### Selecting a crystal from crystals that contain strontium by its band gap

To find the crystal among 8 crystals that contain strontium whose band gap is 1.44 eV, within 0.07 eV, the candidates were calculated one by one with GPAW at the PBE level. For the structures, I used geometries that had been relaxed earlier with PBEsol. Since the mean atomic mass is already available for every candidate, it is given in the following table.

```
candidate             mean atomic mass (u)
SrCaHfRuO6 (I-4)                      50.3
Sr2CuBiO6 (Fm-3m)                     54.4
SrCaCd2O4 (P4/mmm)                    52.1
Sr2ScTaO6 (Amm2)                      49.7
Sr3ZrTi2O9 (P-3m1)                    39.6
SrHfZn2Cd2Sb4 (P2/m)                 110.9
SrPbNF (R3m)                          82.0
Ba2SrTi3O9 (Cmmm)                     43.3
```

For crystals that contain strontium, earlier results indicate that a higher mean atomic mass usually goes together with a smaller band gap. This helped in deciding which candidate to try.

1. The first calculation was done for Ba2SrTi3O9, and the result is 1.85 eV.
2. As this is too high, a crystal with a higher mean atomic mass was needed, so Sr2CuBiO6 (mean atomic mass of 54.4 u) came next and gave 0.00 eV.
3. Drawing a straight line through the last two results, the target would be reached at a mean atomic mass of about 45.8 u, so the nearest remaining candidate, Sr2ScTaO6 (49.7 u), was calculated next and gives 1.46 eV.

That is within the tolerance, which identifies this crystal as the one being searched for.